# On finding a specified band gap among crystals that contain calcium

Calculations with r2SCAN in VASP 6.6.1 are used to find, among 12 crystals that contain calcium, one with a band gap of 2.38 eV within 0.20 eV. Each calculation treats a single candidate.

From earlier calculations, the formation energy of the candidates is as follows.

```
candidate,formation energy (eV/atom)
CaIn2O4 (spinel),-2.2734
SrCaLiPt (Cm),-0.5333
Ba2SrCaZr4O12 (I4/mmm),-3.5891
CaF2 (Pnnm),-4.1738
CaTaO3 (cubic perovskite),-3.0316
BaSrCaWO6 (I-4),-3.0770
CaHgO2 (R-3m),-1.9178
Ca8BiAs3O2 (Amm2),-1.8920
Ca2NbO4 (I4/mmm),-3.0422
SrCaTi2O6 (I4mm),-3.4606
CaY4CdSe8 (F-43m),-1.9916
BaCaSn2O6 (Amm2),-2.4357
```

Within crystals that contain calcium, those with a higher formation energy have in earlier results mostly shown a smaller band gap. The next candidate is chosen with this in mind.

Starting with BaCaSn2O6, one obtains 1.94 eV.

The value lies below the target. Choosing a lower formation energy, the next candidate is CaTaO3 at −3.0316 eV/atom, giving 0.00 eV.

The result for CaTaO3 moved away from the target, contrary to the rule of thumb, so the formation energy alone does not determine the outcome. The search continues. Being below the target, the result points to a crystal with a lower formation energy. For CaF2, with −4.1738 eV/atom, the calculation gives 7.54 eV.

By a linear estimate, the target corresponds to a formation energy of about −3.3921 eV/atom. The candidate nearest to this, SrCaTi2O6 at −3.4606 eV/atom, yields 2.39 eV.

With this result the search among the crystals is complete, after four runs.